Finding the shear strain between [11-20] and [1-100] for a set band gap in ZnSiN2 (P3m1)

This entry finds the shear strain between [11-20] and [1-100] at which the band gap of ZnSiN2 (P3m1) reaches 2.72 eV, within 0.01 eV. Calculations with PBE0@PBE in GPAW supply each value. The calculations use crystal structures relaxed beforehand with another method, PBE. Only the settings 0, +0.75, +1.5 and +2.25 % are available for this search.

The search begins at 0 %, which yields 2.74 eV. The first result, from a setting at the end of the range, lies above the target. The remaining settings all lie on one side, and the search picks +1.5 % from them. This run returns 2.69 eV. A straight line through the two latest results meets the target near +0.60 %. The closest available setting is +0.75 %, which gives 2.72 eV. This result is close enough to 2.72 eV, and the search ends after three runs.